This search looks for a crystal with a formation energy of −3.19 eV/atom, within 0.10 eV/atom, among 11 crystals of three elements. Each candidate in turn gets a SevenNet-l3i5+D3(BJ) calculation in SevenNet. For each candidate, earlier calculations supply the volume per atom, shown in the table that follows.

```
candidate,structure,volume per atom (Å³)
MgSn3O4,Pmm2,17.48
Ga6SeS5,Cm,22.05
HfPdSi,Pnma,15.80
LiPO3,R-3c,10.51
In5AsP4,R3m,26.16
ZnSn3O4,Pmm2,17.38
LiHO,P4/nmm,8.37
CuAgI2,P3m1,30.15
BaTiO3,P4mm,13.07
Bi4SeS5,Pm,25.63
LuScF6,P-3m1,12.93
```

Earlier results for crystals of three elements show that those with a larger volume per atom mostly have a higher formation energy. This guides the choice of the next candidate. The search begins with LuScF6. Its formation energy comes out at −4.06 eV/atom. This is too low, so the next candidate has a larger volume per atom: MgSn3O4, at 17.48 Å³. It gives −1.58 eV/atom. A linear estimate from the last two results points to a volume per atom near 14.53 Å³. The closest remaining candidate is HfPdSi, at 15.80 Å³, and it yields −1.02 eV/atom. For HfPdSi, the rule of thumb fails: the result moves away from the target. The volume per atom is therefore only a rough guide, and we keep searching. To bring the result down toward the target, we choose a smaller volume per atom: BaTiO3 with 13.07 Å³, giving −3.18 eV/atom. With this result, the crystal matches the target, and the search finishes.